**Share of Se replaced by S required for a chosen volume per atom in CdSe (zinc blende)**

At what share of Se replaced by S does the volume per atom of CdSe (zinc blende) reach 27.699 Å³, within 0.100 Å³? We answer this with Stillinger-Weber calculations in LAMMPS. Calculations can only be run at the following settings: 0, 25, 50, 75 and 100 %.

We started at 50 %, which gives 26.231 Å³. That is too low, and one run does not show which way to go, so we tried 75 % next, which gives 25.526 Å³. Wrong direction: the other side, at 25 %, yields 26.954 Å³. Right direction, not far enough: the run at 0 % yields 27.680 Å³. This is close enough to 27.699 Å³, and the search ends after four runs.